Search for the pressure that gives ZnSe (wurtzite) a target bulk modulus

The question is at which pressure the bulk modulus of ZnSe (wurtzite) reaches 82.65 GPa, within 0.80 GPa. Calculations with PBEsol in VASP answer it. No runs can be made at settings other than 0, 1, 2, 3 and 4 GPa.

The search starts at 0 GPa. The result is 65.53 GPa. Step one took the extreme setting. The value came out too low. This leaves settings on a single side. 2 GPa is chosen next. The result is 73.79 GPa.

By a straight line through the last two points, the target lies near 4.1 GPa. 4 GPa is the nearest setting available. It yields 82.27 GPa. This matches the target of 82.65 GPa closely enough. The search ends.